Which of 12 crystals that contain germanium has a longitudinal speed of sound of 3.38 km/s, within 0.20 km/s? The longitudinal speed of sound is calculated for one candidate at a time, with SevenNet-0 in SevenNet 0.13.0. Listed below, for each candidate, is the volume per atom as obtained in earlier calculations.

```
candidate    structure  volume per atom (Å³)
GeSn3TeS7          R3m                  24.5
NiGe         CsCl type                  12.8
Ga2GeSe          I-42d                  24.6
SrGe2O5            P-1                  12.5
NiPtIr2Ge4          Pm                  15.7
Ge2N2O          Cmc2_1                  14.3
Ti3Co3Si2Ge      P-62m                  13.3
Ni7PtSiGe7          Cm                  13.8
Cd2SiGeN4           Pc                  12.9
ZrSi3Ge2N8          C2                  11.3
Mg2TiGeO6           R3                  10.3
Hf2SiGeO8         C2/m                  10.7
```

A trend known from earlier results for crystals that contain germanium was used: a larger volume per atom mostly goes with a lower longitudinal speed of sound.

First, NiGe is calculated, giving a longitudinal speed of sound of 4.13 km/s. A crystal with a larger volume per atom is required, as the last value is too high. NiPtIr2Ge4, whose volume per atom is 15.7 Å³, yields 3.78 km/s. The last value lies above the target. Moving to a larger volume per atom, GeSn3TeS7 (24.5 Å³) is calculated, and 3.57 km/s is obtained. The target 3.38 km/s is thereby met, so this crystal was taken as the one looked for.